**What strain along [111] under uniaxial stress brings AlN (zinc blende) to the wanted band gap**

The task is to find the strain along [111] under uniaxial stress at which AlN (zinc blende) has a band gap of 3.307 eV, to within 0.005 eV. The band gap is calculated with PW91 in SIESTA 5.4.2. Keep in mind that the crystal can be computed at 0, +0.8, +1.6 and +2.4 % only.

Starting at 0 %, we obtain 3.334 eV. Next comes +1.6 %, which gives 3.272 eV. It is chosen because the first run, made at the extreme setting, gave a value that was too high, so only settings on the opposite side are left to try. A straight line through the last two runs reaches the target at about +0.70 %. The nearest available setting is +0.8 %, which gives 3.304 eV. Since this value lies within the tolerance, no further run is needed.